Worked example: finding the biaxial strain in the (001) plane at which NaCaAsO4 (Pnma) reaches a chosen volume per atom

We want the biaxial strain in the (001) plane that brings the volume per atom of NaCaAsO4 (Pnma) to 14.890 Å³, with a tolerance of 0.040 Å³. To find it, we run calculations with PET-OMat-S in UPET 0.3.1 at several settings. Only the settings 0, +1.5, +3 and +4.5 % are open to us, so we work with these.

As a starting point we take +1.5 %, which gives 15.157 Å³. With the result too high, we use a piece of physics: stretching a crystal usually gives it more volume. That puts the next setting at 0 %, and the calculation gives 14.869 Å³. The result falls within the tolerance, so the search is finished after two runs.